This entry records a search among 10 scandium vacancies for one with a defect formation energy of 12.930 eV, within 0.400 eV. Candidates are calculated one after another with PBEsol, using the unnamed code. Earlier calculations give the following outward shift of the neighbours for the candidates:

```json
[
  {"candidate": "ThSc3As4", "crystal structure": "Pm-3m", "defect": "Sc vacancy, cell of 31 atoms", "mean outward shift of neighbours (Å)": 0.083},
  {"candidate": "ScAlIn2O6", "crystal structure": "P-6m2", "defect": "Sc vacancy, cell of 39 atoms", "mean outward shift of neighbours (Å)": 0.074},
  {"candidate": "Sc3AlGaN5", "crystal structure": "Cm", "defect": "Sc vacancy (site 2 of 3), cell of 29 atoms", "mean outward shift of neighbours (Å)": 0.123},
  {"candidate": "Sc5As4Se", "crystal structure": "I4/m", "defect": "Sc vacancy (next to 4 As and 2 Se), cell of 29 atoms", "mean outward shift of neighbours (Å)": -0.017},
  {"candidate": "Sc5N4", "crystal structure": "R-3m", "defect": "Sc vacancy (site 1 of 3), cell of 35 atoms", "mean outward shift of neighbours (Å)": 0.120},
  {"candidate": "SrSc2O4", "crystal structure": "Cmcm", "defect": "Sc vacancy, cell of 41 atoms", "mean outward shift of neighbours (Å)": 0.174},
  {"candidate": "Sc7P3", "crystal structure": "P6_3mc", "defect": "Sc vacancy (site 1 of 3), cell of 39 atoms", "mean outward shift of neighbours (Å)": 0.003},
  {"candidate": "Sc7Cl10", "crystal structure": "C2/m", "defect": "Sc vacancy (site 3 of 4), cell of 50 atoms", "mean outward shift of neighbours (Å)": -0.229},
  {"candidate": "Sc4Ir7Si6", "crystal structure": "Im-3m", "defect": "Sc vacancy, cell of 33 atoms", "mean outward shift of neighbours (Å)": -0.055},
  {"candidate": "Sc3AlCu2", "crystal structure": "P4/mmm", "defect": "Sc vacancy (8-fold site), cell of 23 atoms", "mean outward shift of neighbours (Å)": 0.033}
]
```

For scandium vacancies, previous results suggest that the defect formation energy is mostly higher when the outward shift of the neighbours is larger, and the candidates are chosen with this in mind.

Starting with the Sc vacancy in Sc5N4, the result is 3.055 eV. As the result is too low, the search moves to a larger outward shift of the neighbours, choosing the Sc vacancy in SrSc2O4 (0.174 Å). This gives 12.928 eV. The search is complete after two runs, as this is the crystal sought.